Screening crystals of space group Pmm2 by maximum zone-centre phonon frequency without LO shift

We search 8 crystals of space group Pmm2 for a maximum zone-centre phonon frequency without LO shift of 1021 cm⁻¹. The tolerance is 20 cm⁻¹. Candidates are calculated one at a time with SevenNet-l3i5 in SevenNet 0.13.0.

Previous calculations already give one property for each candidate. That property is the mean nearest-neighbour distance. The table shows it.

| candidate | mean nearest-neighbour distance (Å) |
|---|---|
| LiZrNbAg | 2.698 |
| MnBeSeS | 2.267 |
| Ta3SbSe10 | 2.557 |
| Sc2SnPbO6 | 2.081 |
| Al3Ga3As2P4 | 2.396 |
| W3SeO12 | 1.826 |
| BaSrZr2O6 | 2.239 |
| Na2TaNbO6 | 2.070 |

Earlier results on crystals of space group Pmm2 help here. Where the mean nearest-neighbour distance is larger, the maximum zone-centre phonon frequency without LO shift is mostly lower. The next candidate is chosen on this basis.

The search begins with Al3Ga3As2P4, which gives 410 cm⁻¹. The last result is too low. So the next candidate has a smaller mean nearest-neighbour distance: W3SeO12, at 1.826 Å. It gives 1023 cm⁻¹. With 1023 cm⁻¹, W3SeO12 reaches the target of 1021 cm⁻¹. The search ends after two runs.